For CaIrO3 (Cmcm), the mean nearest-neighbour distance is to be brought to 2.0878 Å within 0.0006 Å by choosing the biaxial strain in the (001) plane. Runs use PET-OMat-S in UPET 0.3.1. The available settings are -1, -0.5, 0, +0.5 and +1 %, and no others.

A first run is made at 0 %. It gives 2.0894 Å.
The value so far is too high. Since stretching a crystal usually moves its atoms apart, the next setting is -1 %, on the side this points to. It gives 2.0837 Å.
On a linear estimate the target lies at about -0.28 %. The nearest setting that can be used is -0.5 %. It gives 2.0865 Å.
The search ends without a match. -0.5 % and 0 % are neighbours among the available settings, and their results bracket 2.0878 Å, yet both fall outside the tolerance. The closer one is -0.5 %, with 2.0865 Å. Linear interpolation puts the target at about -0.28 %.